Among 12 crystals that contain aluminium, one with a Young's modulus of 201.09 GPa (tolerance 6.00 GPa) is sought. The Young's modulus is calculated candidate by candidate using PET-OMAD-S in UPET. The formation energy of each candidate, known from earlier calculations, is listed below.

| candidate | formation energy (eV/atom) |
|---|---|
| AlCuSe2 (I-42d) | -0.5971 |
| Al2InSb3 (P3m1) | -0.0916 |
| Sc5AlN6 (P-6m2) | -1.8150 |
| Al2In2Sb3P (R3m) | -0.1079 |
| Al2Ga2SbAsP2 (Cm) | -0.3282 |
| CaAl2Si2 (P-3m1) | -0.3028 |
| Al2GaSb2As (I-4m2) | -0.2003 |
| Al5GaIn2As6N2 (Cm) | -0.3577 |
| AlRh2Mo (P4/mmm) | -0.6087 |
| Al4As2S3 (P-6m2) | -0.4993 |
| Al3PN2 (P3m1) | -0.8962 |
| AlGaInAs3 (Imm2) | -0.2984 |

Earlier results for crystals that contain aluminium show that those with a higher formation energy mostly have a lower Young's modulus, which guides the choice of candidate.

Al2GaSb2As is tried first and gives 75.57 GPa. The result falls short of the target, so a crystal with a lower formation energy is needed. Al3PN2, with -0.8962 eV/atom, gives 178.12 GPa. Since this lies below the target, the next candidate is Sc5AlN6, with a lower formation energy of -1.8150 eV/atom. It gives 201.53 GPa. This is the crystal that matches 201.09 GPa, so the search finishes here.